The question addressed was at what share of Ba replaced by La the lattice parameter a of BaS (rock salt) would be 6.4013 Å, with a tolerance of 0.0080 Å. It was answered by a series of CHGNet 0.3.0 calculations in the chgnet package. The calculations were restricted to 0, 6.25, 12.5 and 25 %, and no other settings were available.

A first calculation was carried out at 0 % and gave 6.4360 Å. Because the opening run sat at an extreme of the range and its result exceeded the target, the search continued from the one side left open. Setting 12.5 % was tried next and yielded 6.3623 Å. From a linear estimate based on the last two runs, the target was expected at about 5.9 %. The next run, at 6.25 %, gave 6.3968 Å. This met the target of 6.4013 Å within the tolerance, and no further runs were made.